We want to find which of 10 crystals of 5 elements has an effective electron mass of 0.166 mₑ, within 0.030 mₑ. We calculate the effective electron mass for one candidate at a time with WC in SIESTA 5.4.2. The calculations use crystal structures that we relax beforehand with PBEsol. The following table shows the band gap of the candidates, which earlier calculations provide.

| candidate | structure | band gap (eV) |
|---|---|---|
| HfTiSiGeO8 | I-4m2 | 0.93 |
| NaLiTaNbO6 | R3 | 3.03 |
| YAlGaBiO6 | R3 | 2.83 |
| SrHfTiPbO6 | Pmmm | 2.25 |
| Ba4ZrHfPb2O12 | I4/mmm | 0.36 |
| HfSiGeSnO8 | Imm2 | 2.08 |
| CsKInAgCl6 | P4/nmm | 0.83 |
| Sc3AlGaBN6 | Cm | 1.86 |
| CsKInAgCl6 | P4_2/mmc | 0.82 |
| KLaZrHfO6 | F-43m | 2.61 |

The choice follows a trend from earlier results. In crystals of 5 elements, the effective electron mass is mostly larger when the band gap is larger. The first candidate is KLaZrHfO6, and its effective electron mass is 2.268 mₑ. To bring the result down, we look for a crystal with a smaller band gap. Ba4ZrHfPb2O12, at 0.36 eV, gives 0.182 mₑ. This matches 0.166 mₑ within the tolerance, so the search ends here after two runs.